The target is an in-plane stress of 2.394 GPa for ZrMo3S8 (Imm2), within 0.500 GPa, and the setting to find is the biaxial strain in the (010) plane. The runs used r2SCAN+D3(BJ) in VASP. We can only run the calculations at -2, -1, +1 and +2 %.

Run one, at -1 %: -2.628 GPa. The value so far is too low. Since more stretching needs more tensile stress, the next run was +2 %, which gave 4.746 GPa. The last two runs give a linear estimate of about +1.0 %. The next run is at +1 %, the nearest setting, and gives 2.461 GPa. This meets the target of 2.394 GPa within the tolerance, and the search stops after three runs.